### Which thickness of a hydrogen-capped film with (11-20) faces brings the ionisation energy of Si3Sn (R3m) to a set value

At which thickness of a hydrogen-capped film with (11-20) faces does Si3Sn (R3m) have an ionisation energy of 4.842 eV, within 0.020 eV? To find out, we run PBE calculations in the unnamed plane-wave code at several settings. Calculations are available only at 6.1, 8.1, 10.2 and 12.2 Å, so the answer has to be chosen from among these settings.

We begin at 8.1 Å and obtain 4.695 eV.

The value is below the target, but one run alone does not show the direction, so we try 10.2 Å next and obtain 4.616 eV.

The value moved away from the target. A run on the other side, at 6.1 Å, gives 4.844 eV.

With this result inside the tolerance, the search is finished.